**Finding the strain along [1-100] under uniaxial stress that gives CoNiCu (P3m1) a chosen mean nearest-neighbour distance**

This part searches for a value of the strain along [1-100] under uniaxial stress that brings the mean nearest-neighbour distance of CoNiCu (P3m1) to 2.4675 Å. Results within 0.0010 Å count as a match. The method is EAM, and the program is LAMMPS 22 Jul 2025. The calculations can only be done at -3, -2, -1 and 0 %.

The search begins at 0 %. Here the result is 2.4959 Å.

So far the result is too high. Since stretching a crystal usually moves its atoms apart, the next setting should be -1 %. The run with -1 % gives 2.4899 Å.

The last step went the right way but not far enough. The next run is therefore at -3 %, further on. It gives 2.4669 Å.

This result is within the tolerance of the target. The search ends here.

Interpolation between the runs suggests that 2.4675 Å is reached exactly at about -2.95 %.